The hunt through crystals that contain gallium for a given minimum direct gap

To find which of 12 crystals that contain gallium reaches a minimum direct gap of 1.0 eV, to within 0.1 eV, the candidates go through HSE06 calculations in VASP 6.6.1 one at a time. The structures themselves come from an earlier relaxation with PBE+D3(BJ). What is known in advance is the mean atomic mass of each candidate, given in the following table.

| candidate | structure | mean atomic mass (u) |
|---|---|---|
| GaInS2 | R3m | 62 |
| Ga3InS4 | P3m1 | 57 |
| ScGaO3 | P3m1 | 33 |
| GaTe | P-6m2 | 99 |
| AlGa5N6 | P-6m2 | 38 |
| GaAuCl4 | C2/m | 68 |
| Ga5InTe6 | Cm | 102 |
| Ga3InTeSe3 | P3m1 | 86 |
| GaIn3Se3S | P3m1 | 85 |
| Ga2SiTe | P3m1 | 74 |
| GaInSeS | R3m | 74 |
| TaGaAs2Br2 | Pm | 93 |

Earlier results for crystals that contain gallium show that those with a higher mean atomic mass mostly have a smaller minimum direct gap. This guides the choice of the next candidate.

The first candidate is Ga3InS4, with a minimum direct gap of 2.2 eV.

The result lies above the target. We move to a crystal with a higher mean atomic mass, GaIn3Se3S (85 u), and get 1.2 eV.

The last two results, taken along a straight line, suggest a mean atomic mass of about 91 u. Among the remaining candidates, TaGaAs2Br2 with 93 u lies closest. Its result is 1.2 eV.

The value is above the target, so the next choice is GaTe, with a higher mean atomic mass of 99 u, and it gives 1.1 eV.

That matches the target of 1.0 eV within the tolerance, so the search ends with this crystal.